Target: longitudinal speed of sound of 7.48 km/s, tolerance 0.06 km/s. Candidates: 10 crystals that contain oxygen. Method: SevenNet-l3i5. Program: SevenNet. Calculations are made one candidate at a time.

The candidates and their volume per atom, as obtained in earlier calculations:

```
candidate      structure  volume per atom (Å³)
La4B2N3O2             Cm                  14.8
AlIn3Cu4O8          C2/m                  13.2
BaSrIrO4            I4mm                  15.1
Cu2HgSiO4         Pmn2_1                  12.6
Mg4SiGe2SnO12         P1                  11.4
La2FeSiO6            P-1                  11.6
Al4Ag3AuO8          Imm2                  11.5
MgHgGeSnO6            R3                  11.9
BaZrAl2O6         P4/mmm                  10.8
InFeO3               R3c                  11.8
```

Earlier results for crystals that contain oxygen show that those with a larger volume per atom mostly have a lower longitudinal speed of sound. This guides the choice of candidates.

Candidate 1: AlIn3Cu4O8. Calculated longitudinal speed of sound: 5.60 km/s. Below target. Selecting a smaller volume per atom: BaZrAl2O6, volume per atom 10.8 Å³, result 7.49 km/s. The search is complete: the crystal sought has been identified after two runs.